This section searches 9 crystals that contain lithium for a formation energy of -2.0745 eV/atom ± 0.0600 eV/atom. Calculations use MACE-MPA-0 in MACE, one candidate at a time. Table: mean nearest-neighbour distance per candidate, from earlier calculations.

| candidate | structure | mean nearest-neighbour distance (Å) |
|---|---|---|
| Li4I3Br | Pm-3m | 2.968 |
| Li2TaVGa2S8 | C2/m | 2.405 |
| Li5Sn2 | R-3m | 2.793 |
| CaLiPb2 | F-43m | 3.352 |
| LiAg2Ge | Heusler | 2.778 |
| K3Li3Bi2 | P-6m2 | 3.213 |
| Li2NbSbO6 | P4/mmm | 2.111 |
| LiInIr4O8 | F-43m | 2.088 |
| Li12IBr2Cl9 | C2/m | 2.591 |

Trend used for selection, valid for crystals that contain lithium: a larger mean nearest-neighbour distance usually goes with a higher formation energy, according to earlier results.

For K3Li3Bi2, the first candidate, the calculation gives -0.2666 eV/atom.

Too high. Next candidate with a smaller mean nearest-neighbour distance: Li2NbSbO6 (2.111 Å), result -2.0439 eV/atom.

With -2.0439 eV/atom, Li2NbSbO6 meets the target of -2.0745 eV/atom after two runs.